Finding the biaxial strain in the (0001) plane that gives TaWTe2Se2 (P3m1) a chosen density

Here the biaxial strain in the (0001) plane serves as the setting to be tuned. The goal is a density of 9.42 g/cm³ for TaWTe2Se2 (P3m1), within 0.02 g/cm³, as calculated with PBE+D3(BJ) in VASP 6.6.1. Runs could be carried out at -1.5, -0.75, 0, +0.75 and +1.5 % and at no other setting.

At 0 %, the result is 9.52 g/cm³. It is known that stretching a crystal usually lowers its density. With the current value too high, this fixes the side on which the next setting lies. The run at +1.5 % gave 9.32 g/cm³. Following a straight line through the two latest results, the target should lie near +0.75 %. The run is made at +0.75 % and yields 9.43 g/cm³. The target was 9.42 g/cm³, and this result lies within the tolerance. The search therefore ends.